Out of 10 nitrogen-doped crystals, one with a gap between filled and empty levels of 1.32 eV is sought, within 0.07 eV. Each candidate is calculated in turn with r2SCAN in the unnamed code. For each candidate, the change in volume per atom is already known from previous calculations. The table lists these values.

| candidate | crystal structure | defect | change in volume (%) |
|---|---|---|---|
| TiSiC2 | Cm | N-doped, cell of 40 atoms | -0.519 |
| CoSO4 | Cmcm | N-doped, cell of 36 atoms | -0.505 |
| GeO2 | P4_2/mnm | N-doped, cell of 24 atoms | 0.961 |
| HgS | zinc blende | N-doped, cell of 32 atoms | -2.887 |
| Na2SO4 | Fddd | N-doped, cell of 28 atoms | 1.185 |
| Zr2HfTiO8 | P2 | N-doped, cell of 48 atoms | 0.451 |
| Cu2GeTeS2 | Imm2 | N-doped, cell of 30 atoms | -2.998 |
| SnO2 | I4_1/amd | N-doped, cell of 30 atoms | 0.725 |
| Si5SnC6 | P3m1 | N-doped, cell of 48 atoms | -0.450 |
| Al3GaO6 | Cm | N-doped, cell of 40 atoms | 0.705 |

Among nitrogen-doped crystals, a larger change in volume per atom mostly goes with a larger gap between filled and empty levels, according to earlier results. The search uses this as a guide.

N-doped GeO2 is calculated first. The result is 1.67 eV. The value lies above the target, so the next candidate needs a smaller change in volume per atom. N-doped Al3GaO6, with 0.705 %, gives 1.34 eV. The result meets the target value 1.32 eV. This crystal is the one sought, found after two runs.